Searching films that contain calcium for a given ionisation energy

There are 13 candidates, all films that contain calcium. The goal is an ionisation energy of 3.8 eV, with a tolerance of 0.2 eV. Calculations use HSE06 in VASP 6.6.1, one crystal at a time. The geometries are r2SCAN-relaxed. Earlier calculations give the band gap of each candidate:

| candidate | crystal structure | film | band gap (eV) |
|---|---|---|---|
| CaC2(001) | I4/mmm | 12.7 Å | 3.0 |
| CaSb2O6(11-20) | P-31m | 8.0 Å | 3.4 |
| SrCaSb(100) | I4/mmm | 4.8 Å | 0.5 |
| CaWO4(101) | I4_1/a | 4.7 Å | 6.6 |
| Ca2Ge(010) | Pnma | 7.2 Å | 0.4 |
| Sr2Ca2BiSbO(100) | I4mm | 9.5 Å | 0.5 |
| Ca2AuBi(110) | Heusler | 10.6 Å | 0.4 |
| SrCaTi2O6(100) | I-42m | 8.1 Å | 3.9 |
| CaZrNi2Sb2(11-20) | R3m | 4.3 Å | 1.0 |
| CaMg2Sb2(10-11) | P-3m1 | 7.1 Å | 1.7 |
| SrCaPCl(110) | P4/mmm | 12.1 Å | 1.5 |
| CaCd2P2(11-20) | P-3m1 | 8.5 Å | 1.4 |
| CaPdBN(100) | P4/nmm | 13.1 Å | 0.3 |

The choice is guided by earlier results for films that contain calcium. There, a larger band gap usually means a higher ionisation energy.

First up: Ca2AuBi(110), with a calculated ionisation energy of 3.3 eV. This undershoots. The search turns to CaZrNi2Sb2(11-20), whose band gap is larger at 1.0 eV. The result is 3.8 eV. This is the crystal sought. The search ends.